For CuBiTeO (P4/nmm), we search for the biaxial strain in the (001) plane that brings the volume per atom to 20.127 Å³, accepting any result within 0.020 Å³. All runs use MACE-MPA-0 in MACE 0.3.16. Runs are available at -1, -0.5, 0, +0.5 and +1 % and at no other settings.

We begin at 0 % and obtain 20.040 Å³. The value obtained so far is too low. Since stretching a crystal usually gives it more volume, the next run uses +1 %, which gives 20.235 Å³. A straight line through the last two runs reaches the target at about +0.45 %. The nearest available setting is +0.5 %, which gives 20.137 Å³. The result is close enough to the target of 20.127 Å³, and no further runs are needed.